The task is to find the share of S replaced by Te at which WMoSeS3 (single layer) has a lattice parameter b of 5.866 Å, to within 0.040 Å. Calculations with PBEsol, run in SIESTA 5.4.2, are used for this. For this question, the available settings are 0, 33.3, 66.7 and 100 % only.

We begin at 66.7 %, which yields 5.788 Å.

With the value below the target and no trend yet known, the next run is at 100 %. It yields 6.004 Å. The target of 5.866 Å falls between the results of two adjacent settings, 66.7 % and 100 %. Both miss the tolerance. The nearer result belongs to 66.7 % and is 5.788 Å. On a straight line between the two results, the target is reached at about 79 %.